### Search among crystals that contain titanium for a target maximum zone-centre phonon frequency without LO shift

This entry searches 13 crystals that contain titanium for a maximum zone-centre phonon frequency without LO shift of 385.7 cm⁻¹ within 10.0 cm⁻¹. Each candidate is calculated in turn with SevenNet-0 in SevenNet 0.13.0. Known mean nearest-neighbour distance of the candidates, from earlier calculations:

```
candidate,structure,mean nearest-neighbour distance (Å)
TiVO4,I4_1md,1.94
LaTiFe4Si4,C2/m,2.37
TiNb3N4,P-6m2,2.22
HfTiPC,P4/mmm,2.42
TiCo2RuSi4,R-3m,2.41
SrTi2PbO6,Fm-3m,2.14
TiO2,I4_1/amd,1.95
BaNaTiBiO6,F-43m,2.18
ZrHfTiGeO8,I-4,1.88
TiZnO3,R-3c,1.96
HfTiCN,P4/mmm,2.22
Hf2TiNbSi4,Pm,2.54
Hf2TiN2,R3m,2.21
```

In earlier results for crystals that contain titanium, those whose mean nearest-neighbour distance is larger mostly have a lower maximum zone-centre phonon frequency without LO shift. The selection follows this rule, restricted to crystals that contain titanium.

Starting with TiVO4, the calculated maximum zone-centre phonon frequency without LO shift is 708.9 cm⁻¹.

Above target, so a larger mean nearest-neighbour distance is needed. HfTiPC, at 2.42 Å, gives 446.3 cm⁻¹.

By linear estimate from the last two results, the target lies near a mean nearest-neighbour distance of 2.53 Å. The closest remaining candidate, Hf2TiNbSi4 at 2.54 Å, gives 382.2 cm⁻¹.

This crystal is the one that was looked for. No further candidates are checked.